**Search among crystals of three elements for a target maximum zone-centre phonon frequency without LO shift**

Calculations with PBE in VASP 6.6.1 were run on 11 crystals of three elements, one at a time, to find one whose maximum zone-centre phonon frequency without LO shift reached 145.9 cm⁻¹ within 30.0 cm⁻¹.

Earlier calculations had given the volume per atom for every candidate. These values are listed below.

| candidate | structure | volume per atom (Å³) |
|---|---|---|
| Co2SiGe | P4/mmm | 11.7 |
| MgRh2O4 | spinel | 11.4 |
| Cd2CuAg | P4/mmm | 17.9 |
| LiNi3C | Pm-3m | 10.6 |
| In2SbP | R-3m | 25.1 |
| CoMoSi | half-Heusler | 14.2 |
| Hf3BC2 | I4/mmm | 13.0 |
| Ca2GeO4 | Pbam | 12.2 |
| ZnBeO2 | P3m1 | 9.6 |
| Sc2ZnO4 | spinel | 12.2 |
| Li3PO4 | Pmn2_1 | 9.9 |

For crystals of three elements, earlier results showed volume per atom and maximum zone-centre phonon frequency without LO shift moving in opposite directions: where the volume per atom was larger, the maximum zone-centre phonon frequency without LO shift was mostly lower. The candidates were chosen accordingly.

First candidate: CoMoSi. Its maximum zone-centre phonon frequency without LO shift came out as 317.5 cm⁻¹. To bring the value down toward the target, a larger volume per atom was tried: Cd2CuAg, at 17.9 Å³, which gave 152.7 cm⁻¹. That matched the target of 145.9 cm⁻¹ within the tolerance, and the search among crystals stopped here.